I want to find the strain along [0001] under uniaxial stress at which InAlN2 (P3m1) has a mean nearest-neighbour distance of 1.972 Å, within 0.001 Å. For this, I run PBE calculations in VASP 6.6.1. The set of settings I can compute is fixed to -1, 0, +1 and +2 %, and no other setting can be checked.

My first calculation is at 0 %, with a result of 1.967 Å. The result so far is too low. Since stretching a crystal usually moves its atoms apart, I move to +2 %, which gives 1.977 Å.

Drawing a straight line through the last two runs puts the target at roughly +1.0 %. I take +1 %, the nearest available, and get 1.972 Å. This is within the tolerance, so I stop here.